The question addressed here is at which biaxial strain in the (001) plane the volume per atom of GaAs (zinc blende) comes to 22.174 Å³ within 0.060 Å³. Calculations with MS2 in VASP 6.6.1 provide the answer. Calculations are available only at the settings -4.5, -3, -1.5 and 0 %.

Starting at 0 %, the calculation returns 22.484 Å³. Physical reasoning fixes the next step. The present value is too high, and stretching a crystal usually gives it more volume, so the search continues with -3 %, giving 21.773 Å³.

By a linear estimate through the last two points, the target lies at about -1.3 %. The next run therefore uses -1.5 % and gives 22.174 Å³. This value lies within the tolerance of the target, so the search stops here.